Among 14 crystals of space group C2, we want one whose minimum direct gap comes to 0.5 eV, within 0.1 eV. Calculations run one candidate at a time with PBE in VASP 6.6.1. For each candidate, the mean nearest-neighbour distance from earlier calculations is as follows.

| candidate | mean nearest-neighbour distance (Å) |
|---|---|
| Zn2GeP2Br2 | 2.376 |
| ZrSnSe2S2 | 2.470 |
| Zr3Si3N8 | 1.810 |
| LiGaAs2O7 | 1.763 |
| Li4SiCO6 | 1.623 |
| MgTi2Hg3Se8 | 2.494 |
| Au2AsPO8 | 1.706 |
| YScTa2O8 | 1.968 |
| YSc2Al2InN6 | 2.141 |
| LaLuTa2O8 | 1.984 |
| CdSi2SnO7 | 1.733 |
| TiSi2O6 | 1.653 |
| GaTlTeSe | 2.737 |
| Zn2GeP2I2 | 2.444 |

In earlier results for crystals of space group C2, the ones whose mean nearest-neighbour distance is larger mostly have a minimum direct gap that is smaller, so the mean nearest-neighbour distance is a useful guide here.

First up is Zn2GeP2Br2, with a minimum direct gap of 0.7 eV. The result is too high, so the next mean nearest-neighbour distance should be larger. Zn2GeP2I2 has 2.444 Å. It gives 0.9 eV. The result for Zn2GeP2I2 moved away from the target, against the rule of thumb, so the mean nearest-neighbour distance is clearly not all that counts. We carry on with the search. Being too high, this points towards a larger mean nearest-neighbour distance. The candidate MgTi2Hg3Se8, with a mean nearest-neighbour distance of 2.494 Å, gives 0.6 eV. With that, the crystal we were after is found, after three runs.